The question here is which share of Sc replaced by Al gives ScNi (CsCl type) an entropy at 298 K of 34.39 J/(K·mol of atoms), within 0.40 J/(K·mol of atoms). I calculated it with PET-OMAD-S in UPET 0.3.1. I have 0, 33.3, 66.7 and 100 % to choose from when setting up runs, and nothing in between.

I started at 66.7 %, which gives 28.86 J/(K·mol of atoms). The result is too low. I made a second run at 100 % to find the direction, and it gives 26.83 J/(K·mol of atoms). This went the wrong way, and the next run is at 33.3 % instead, with 32.22 J/(K·mol of atoms). By a straight line through the two latest results the target lies at about 6 %. At 0 %, the closest available, I get 34.41 J/(K·mol of atoms). This meets the target of 34.39 J/(K·mol of atoms) within the tolerance, and I stopped after four runs.